Dependence of the density of TaB2 (P6/mmm) on share of Ta replaced by W

For TaB2 (P6/mmm), the share of Ta replaced by W yielding a density of 12.4 g/cm³ to within 0.1 g/cm³ is sought. MACE-MPA-0 calculations with MACE are used for this purpose. The accessible settings were limited to 0, 33.3, 66.7 and 100 %, and no intermediate values were considered.

A value of 12.2 g/cm³ results from the initial calculation at 0 %. The value from the first run at an extreme setting was found to be too low, which left settings on one side only. 66.7 % was taken next and gave 12.7 g/cm³. A linear estimate from the last two runs places the target near 27 %, so the closest available setting, 33.3 %, is used next and yields 12.4 g/cm³. The tolerance is therefore satisfied, and the search was completed after three runs.

Every run is reported in the table below in the order in which it was made.

| share replaced (%) | density (g/cm³) |
|---|---|
| 0 | 12.2 |
| 66.7 | 12.7 |
| 33.3 | 12.4 |